### Dependence of the band gap of Ga3As2P (Pmm2) on biaxial strain in the (100) plane

At which biaxial strain in the (100) plane does the band gap of Ga3As2P (Pmm2) equal 1.538 eV, within 0.030 eV? The question is answered by HSE06@PBE calculations in GPAW. Structural relaxation preceded these calculations and was performed with PBEsol. Calculations can be carried out only at the following settings: 0, +1, +2 and +3 %.

At 0 %, the first run yields 1.738 eV. At the limit of the range the value obtained was higher than required. The search therefore moves inward to +2 %, for which the calculation gives 1.318 eV. A linear estimate from the last two runs places the target near +1.0 %. The closest available setting is +1 %, which gives 1.539 eV. As this is within the tolerance of the target value, no further runs were made. The search required three runs.